Among 16 crystals that contain phosphorus, which one has a minimum direct gap of 6.1 eV? The tolerance is 0.2 eV. Candidates are calculated one after another with PBE0@PBE in GPAW. Structural relaxation was done separately, using r2SCAN.

The table below lists the mean atomic mass of each candidate, which is already known.

```
candidate     structure  mean atomic mass (u)
Al4As3P              Cm                  45.5
KPO3                R3m                  23.6
AlIn2AsP2          Imm2                  65.6
KMgP             P4/nmm                  31.5
Al2InP3            P3m1                  43.6
KPH2SO3              Cm                  19.0
GaInP2              R3m                  61.6
Sr3Si2P4           C2/c                  49.2
Y2BeP2S           P-6m2                  46.8
Mg3P2             Pn-3m                  27.0
Ag6SbPTe6           R3m                 111.8
B5As2P3            Imm2                  29.7
GaInP2            P-4m2                  61.6
Al5GaAs3P3         P3m1                  43.5
InP         zinc blende                  72.9
Ga4As3P            Amm2                  66.8
```

Among crystals that contain phosphorus, a higher mean atomic mass mostly goes with a smaller minimum direct gap. The search uses this rule to choose the next candidate. First, KPH2SO3 is calculated. The result is 6.8 eV. This is too high. A crystal with a higher mean atomic mass is next: KMgP, with 31.5 u. It gives 3.2 eV. From a linear estimate through the last two points, the target lies at a mean atomic mass of about 21.4 u. KPO3, at 23.6 u, comes closest and returns 6.1 eV. This crystal fulfils the target of 6.1 eV. The search is complete.